Finding the biaxial strain in the (0001) plane at which Sb3As (R-3m) reaches a set density

The question is at which biaxial strain in the (0001) plane the density of Sb3As (R-3m) comes to 6.03 g/cm³, within 0.01 g/cm³. The runs use PBE in VASP. Runs are possible only at -1.5, 0, +1.5 and +3 %.

First run at 0 %. Result: 6.14 g/cm³.

Result so far: too high. From physics, stretching a crystal usually lowers its density. The search therefore continues with +1.5 %, which gives 6.06 g/cm³.

The direction was right. The next run is at +3 %, further along. Result: 5.99 g/cm³.

Settings +1.5 % and +3 % are neighbours. Their results bracket 6.03 g/cm³, but neither lies within the tolerance. No setting in between is available. Best result: +1.5 %, with 6.06 g/cm³. Estimate from a straight line: about +2.1 %.